## Finding the biaxial strain in the (0001) plane at which Ag2Au5 (R-3m) reaches a given density

Which biaxial strain in the (0001) plane gives Ag2Au5 (R-3m) a density of 15.58 g/cm³, to within 0.02 g/cm³? Calculations with PBE in SIESTA are used to find out. Consider only -1.5, -0.75, 0, +0.75 and +1.5 %, since runs at any other setting are not possible here.

We begin at 0 % and obtain 15.71 g/cm³. The current result is too high. It is known that stretching a crystal usually lowers its density. The search therefore moves to +0.75 %, which gives 15.59 g/cm³. This lies within the tolerance, and the search ends.